Target: a Debye temperature of 691.56 K, within 30.00 K, among 14 crystals of two elements. Each candidate is calculated in turn with PBEsol in VASP 6.6.1. Known values of the mean nearest-neighbour distance, from earlier calculations, are as follows.

| candidate | structure | mean nearest-neighbour distance (Å) |
|---|---|---|
| TiPd | P4/mmm | 2.75 |
| Si2C | I-4m2 | 1.98 |
| La2O3 | P-4m2 | 2.39 |
| TaNb3 | Fm-3m | 2.83 |
| NbSi2 | P6_422 | 2.57 |
| Cd3Sb2 | Pn-3m | 2.90 |
| ThSn3 | Cu3Au type | 3.32 |
| NiRu2 | P-62m | 2.56 |
| SnF2 | fluorite | 2.51 |
| TiNb | CsCl type | 2.79 |
| MgO | rock salt | 2.10 |
| SrPb | P4/mmm | 3.54 |
| LaSn3 | Cu3Au type | 3.35 |
| SiC3 | Imm2 | 1.62 |

Guided by earlier results for crystals of two elements, where a larger mean nearest-neighbour distance mostly came with a lower Debye temperature, the search picks candidates accordingly. ThSn3 was calculated first and gives 217.63 K. The value is below target. A smaller mean nearest-neighbour distance should help, so NiRu2 (mean nearest-neighbour distance 2.56 Å) was run next and gives 493.97 K. A straight line through the last two results puts the target at a mean nearest-neighbour distance of about 2.02 Å. Of the remaining candidates, Si2C comes nearest (1.98 Å), and it gives 702.68 K. Since this crystal fits, the search stops after three runs.